# WSi2 (I4/mmm): adjusting share of Si replaced by Ge to reach a set lattice parameter c

Goal: a lattice parameter c of 7.797 Å (within 0.020 Å) for WSi2 (I4/mmm), reached by changing the share of Si replaced by Ge. Calculations were done with r2SCAN+SOC in the unnamed code. Runs were only possible at 0, 25, 50, 75 and 100 %.

The first run, at 25 %, gave 7.893 Å. Because the value was too high and one run gave no direction, we made a second run at 75 %. It came out at 8.085 Å. From a linear estimate through the last two runs, the target lay at about 0 %. We ran the nearest available setting, 0 %, and got 7.801 Å. The target was met at 0 % with 7.801 Å.